A target band gap among crystals that contain zinc

This search looks for a crystal with a band gap of 2.275 eV, within 0.090 eV, among 13 crystals that contain zinc. The band gap is calculated with PBE in PySCF, one candidate at a time. The calculations start from structures that had already been relaxed with PBEsol.

The search uses the known mean atomic mass of each candidate, given below.

```json
[
  {"candidate": "ZnCu (CsCl type)", "mean atomic mass (u)": 64.5},
  {"candidate": "Zn5HgTe5Se (P3m1)", "mean atomic mass (u)": 103.7},
  {"candidate": "ScZnTlC2 (P-4m2)", "mean atomic mass (u)": 67.7},
  {"candidate": "Zn2PBr (P2)", "mean atomic mass (u)": 60.4},
  {"candidate": "ZnCdTe2 (P3m1)", "mean atomic mass (u)": 108.2},
  {"candidate": "TiZnCdPd (Pmm2)", "mean atomic mass (u)": 83.0},
  {"candidate": "CdZnS2 (P-4m2)", "mean atomic mass (u)": 60.5},
  {"candidate": "MgZnS2 (P-4m2)", "mean atomic mass (u)": 38.5},
  {"candidate": "Mg3ZnO4 (Pm-3m)", "mean atomic mass (u)": 25.3},
  {"candidate": "MgZnSe2 (P-4m2)", "mean atomic mass (u)": 61.9},
  {"candidate": "HgZnTe2 (P-4m2)", "mean atomic mass (u)": 130.3},
  {"candidate": "MgZnO2 (P4/mmm)", "mean atomic mass (u)": 30.4},
  {"candidate": "Hf2ZnSi (P4/mmm)", "mean atomic mass (u)": 112.6}
]
```

In earlier results for crystals that contain zinc, the mean atomic mass and the band gap mostly move in opposite directions. Candidates with a higher mean atomic mass are therefore expected to have a smaller band gap. This guides the choice.

The search begins with TiZnCdPd, which gives a band gap of 0.000 eV. This result is too low. The next candidate therefore has a lower mean atomic mass. It is Mg3ZnO4, with a mean atomic mass of 25.3 u. Its result is 2.218 eV. This is the crystal the search was looking for. It was found after two runs.